The transverse speed of sound of crystals that contain molybdenum: a search for a given value

Calculations with PET-OMat-S in UPET 0.3.1 are performed on one candidate at a time to find which of 12 crystals that contain molybdenum has a transverse speed of sound of 3.3 km/s, within 0.1 km/s. As a starting point, the mean nearest-neighbour distance of each candidate, as determined in earlier calculations, is shown below.

```json
[
  {"candidate": "WMo7N8", "structure": "C2/m", "mean nearest-neighbour distance (Å)": 2.1670},
  {"candidate": "TaWMoP3", "structure": "R3", "mean nearest-neighbour distance (Å)": 2.4806},
  {"candidate": "ZrMo3N4", "structure": "C2/m", "mean nearest-neighbour distance (Å)": 2.0979},
  {"candidate": "ZrMo3N4", "structure": "Cmmm", "mean nearest-neighbour distance (Å)": 2.1666},
  {"candidate": "FeNi2Mo2", "structure": "C2/m", "mean nearest-neighbour distance (Å)": 2.4785},
  {"candidate": "NbMo2", "structure": "cubic Laves", "mean nearest-neighbour distance (Å)": 2.7886},
  {"candidate": "AgMo3", "structure": "P4/mmm", "mean nearest-neighbour distance (Å)": 2.7232},
  {"candidate": "W4MoN5", "structure": "P-6m2", "mean nearest-neighbour distance (Å)": 2.1907},
  {"candidate": "Cs2MoBr3Cl3", "structure": "R3m", "mean nearest-neighbour distance (Å)": 2.7715},
  {"candidate": "BaMoS3", "structure": "P6_3/mmc", "mean nearest-neighbour distance (Å)": 2.6418},
  {"candidate": "K2ZrMoO6", "structure": "P4/mmm", "mean nearest-neighbour distance (Å)": 2.1496},
  {"candidate": "TiNi4Mo", "structure": "F-43m", "mean nearest-neighbour distance (Å)": 2.4925}
]
```

Earlier results for crystals that contain molybdenum show that those with a larger mean nearest-neighbour distance mostly have a lower transverse speed of sound. This trend was used to guide the choice of candidates.

A value of 1.9 km/s is found for the first candidate, NbMo2.

This result is too low, so a crystal with a smaller mean nearest-neighbour distance is taken next: FeNi2Mo2, with a mean nearest-neighbour distance of 2.4785 Å. It gives 2.9 km/s.

The value is too low, and W4MoN5, having a smaller mean nearest-neighbour distance of 2.1907 Å, is therefore examined. It gives 3.0 km/s.

To raise the result, a crystal with a smaller mean nearest-neighbour distance is selected: ZrMo3N4 (C2/m) (2.0979 Å). Its calculation yields 3.3 km/s.

This crystal is therefore the one that was sought, and the search was concluded after four runs.